Which of 11 crystals of three elements comes to a band gap of 2.499 eV, give or take 0.200 eV? To find out, r2SCAN0 calculations in VASP 6.6.1 are run for one candidate at a time. Atomic positions and cells were taken from a prior relaxation with PBEsol. What is known beforehand is the mean atomic mass of each candidate, as given below.

```
candidate            mean atomic mass (u)
ScTaO4 (P-4m2)                         48
ZrTiO4 (P-4m2)                         34
CaMg2Bi2 (P-3m1)                      101
AlAsO4 (I-4)                           28
BaTiO3 (Amm2)                          47
AlInP2 (P-4m2)                         51
CaCN2 (R-3m)                           20
ZrSiC2 (R3m)                           36
GaIn3O6 (R3)                           51
BaSiO3 (P2_12_12_1)                    43
FeAsCl (Pmn2_1)                        55
```

For crystals of three elements, earlier calculations indicate that where the mean atomic mass is higher, the band gap is mostly smaller. This trend steers the search. The crystal AlAsO4 comes first, and its band gap turns out to be 7.530 eV. Since the result lies above the target, the next candidate should have a higher mean atomic mass. The crystal FeAsCl, with 55 u, gives 2.306 eV. This meets the target of 2.499 eV within the tolerance, so this crystal is the match, after two runs.